The question here is what biaxial strain in the (001) plane brings the mean nearest-neighbour distance of Mn2ReSnC (P4/mmm) to 2.174 Å, to within 0.002 Å. Calculations with MACE-MPA-0 in MACE answer it. Calculations were possible at -0.5, 0, +0.5 and +1 %, and at no other settings.

Starting point 0 %, result 2.161 Å.

The value so far is too low. Since stretching a crystal usually moves its atoms apart, the next run goes to +1 %, which gives 2.177 Å.

The target lies between the results at 0 % and +1 %, so next is +0.5 %, between them. It gives 2.169 Å.

Neither +0.5 % nor +1 % gets within the tolerance, although the target of 2.174 Å lies between their results and the two settings are neighbours. Closest result: 2.177 Å, from +1 %. By linear interpolation the target corresponds to about +0.81 %.